At which biaxial strain in the (010) plane does the minimum direct gap of Nb2Pd3Se8 (Pbam) come to 0.38 eV, within 0.02 eV? We answer this with PBE calculations in VASP 6.6.1. Calculations can be run at -3.6, -2.4, -1.2 and 0 % and at no other settings.

At 0 %, the first run gives 0.67 eV.

Since the first run, at an extreme setting, came out too high, settings on only one side are left. Next: −2.4 %, giving 0.39 eV.

This is close enough to the target, and the search ends after two runs.